Picking a crystal from crystals that contain aluminium to match a set shear modulus

Here I look among 12 crystals that contain aluminium for one with a shear modulus of 78.7 GPa within 4.0 GPa, calculating each candidate in turn with MACE-MPA-0 in MACE 0.3.16.

For each candidate I already know the formation energy from earlier calculations:

| candidate | formation energy (eV/atom) |
|---|---|
| LuYAl2O6 (Pm) | −3.3951 |
| Al3In3As4N2 (P3m1) | −0.2029 |
| VMnAlB2 (C2/m) | −0.5585 |
| Hf4AlN3 (P6_3/mmc) | −1.4440 |
| Al3GaSb2As2 (Amm2) | −0.2793 |
| AlInP2 (R3m) | −0.4013 |
| Sc3AlN (Pm-3m) | −1.1038 |
| AlAgAs2P2 (C2) | −0.0286 |
| CaAl2 (cubic Laves) | −0.3410 |
| AlNi (CsCl type) | −0.6593 |
| AlGa2In2As5 (P1) | −0.3219 |
| Mn2AlGaSn2 (P4mm) | −0.0780 |

Among crystals that contain aluminium, a higher formation energy has mostly gone with a lower shear modulus in earlier results, and this guides my choice.

First I calculate Hf4AlN3: 112.1 GPa. To bring the value down I need a higher formation energy, so I calculate AlNi (−0.6593 eV/atom) and find 70.0 GPa. The value is too low, so the next candidate is Sc3AlN, with a lower formation energy of −1.1038 eV/atom. It yields 79.8 GPa. This crystal is the answer, and I need no further candidates.